Selecting from crystals of space group Cm by shear modulus

The target is a shear modulus of 24 GPa, within 3 GPa, among 12 crystals of space group Cm. Each candidate is calculated separately with PET-OMAD-S in UPET 0.3.1. The volume per atom of the candidates, taken from earlier calculations, is listed below.

```
candidate	volume per atom (Å³)
AlGaIn2AsP3	23.34
In5As2P3	26.49
Al2GaSbAs2	24.75
Li2Ga2SeS3	20.35
Zr3HfSi8	16.20
Ga4InAs2P3	22.09
Ba2Li2Cd3Sn3	26.46
Si7Ge2C	18.03
GaIn4BP6	21.79
TaVSi2Ge2	14.32
Al5InP6	21.21
AlGa7As5P3	21.72
```

Earlier results for crystals of space group Cm show that those with a larger volume per atom mostly have lower values of shear modulus. This guides the choice.

For Zr3HfSi8, the first candidate, the shear modulus is 93 GPa.

This is above the target. A candidate with a larger volume per atom should help, and Ba2Li2Cd3Sn3 has one, at 26.46 Å³. Its result is 18 GPa.

That is too low, so a crystal with a smaller volume per atom comes next: Al2GaSbAs2, with 24.75 Å³. It gives 34 GPa.

After three runs, the search ends without a match. The volume per atom sought lies between 24.75 Å³ and 26.46 Å³, and none of the remaining candidates has a value there. The nearest was Ba2Li2Cd3Sn3's, at 18 GPa.